Question for this entry: at which biaxial strain in the (001) plane does the density of Si3Ge (P2/m) come to 3.028 g/cm³ (within 0.006 g/cm³)? I answer it with r2SCAN runs in VASP. The settings open to me are 0, +0.8, +1.6 and +2.4 %, and nothing else.

The first run, at 0 %, gives 3.148 g/cm³. Result is too high. From physics, stretching a crystal usually lowers its density. Next I ran +1.6 %, and it gave 3.070 g/cm³.

A straight line through the last two runs reaches the target at about +2.46 %. The nearest setting available is +2.4 %, which gives 3.031 g/cm³. This is within tolerance, so the search ends after three runs.

I list every run so far below, in the order in which it was made.

```
strain (%)  density (g/cm³)
0                     3.148
1.6                   3.070
2.4                   3.031
```